**Screening aluminium-doped crystals that contain boron for a target substitution energy**

Goal: a substitution energy of 1.73 eV, within 0.10 eV, among 12 aluminium-doped crystals that contain boron. Method PBEsol, program unnamed, one crystal per run. From earlier calculations, change in volume per atom is already available for each candidate:

| candidate | crystal structure | defect | change in volume (%) |
|---|---|---|---|
| BaGeB2O6 | R-3 | Al-doped, cell of 70 atoms | -0.283 |
| Ru2B3 | P6_3/mmc | Al-doped, cell of 40 atoms | 2.467 |
| ZrB2 | P6/mmm | Al-doped, cell of 24 atoms | 4.605 |
| HfB2 | P6/mmm | Al-doped, cell of 54 atoms | 2.093 |
| Fe2B | I4/mcm | Al-doped, cell of 24 atoms | 4.936 |
| Co2B | I4/mcm | Al-doped, cell of 24 atoms | 4.596 |
| W2B | I4/mcm | Al-doped, cell of 24 atoms | 2.925 |
| YB6 | Pm-3m | Al-doped, cell of 28 atoms | 6.740 |
| VB2 | P6/mmm | Al-doped, cell of 24 atoms | 5.636 |
| WB3 | R-3m | Al-doped, cell of 32 atoms | 3.482 |
| MnB2 | P6/mmm | Al-doped, cell of 24 atoms | 5.100 |
| Fe5SiB2 | I4/mcm | Al-doped, cell of 32 atoms | 0.843 |

Guide for the search: in earlier results for aluminium-doped crystals that contain boron, substitution energy mostly rises with change in volume per atom, a larger change in volume per atom going with a higher substitution energy.

Start with Al-doped YB6: 3.40 eV. Too high, so the search moves to a smaller change in volume per atom. Al-doped ZrB2, with 4.605 %, gives 3.38 eV. Above target, so smaller change in volume per atom next: Al-doped Ru2B3, change in volume per atom 2.467 %, gives 1.74 eV. This crystal fits. No further candidates checked.